At which pressure does the change in volume per atom of Ru (hcp) come to -3.29 %? The tolerance is 0.20 %. Runs are done with GFN1-xTB in tblite. Calculations can be done for 4, 8, 12 and 16 GPa and for no other settings.

At 12 GPa, the first calculation gives -4.72 %. This is too low. One run does not show which way to go, so a second run is made at 16 GPa. It gives -6.00 %. The last two points on a straight line give about 7.5 GPa for the target. The run goes to 8 GPa, the nearest option, and gives -3.33 %. The value is within the tolerance. The target was -3.29 %. Runs made: three runs.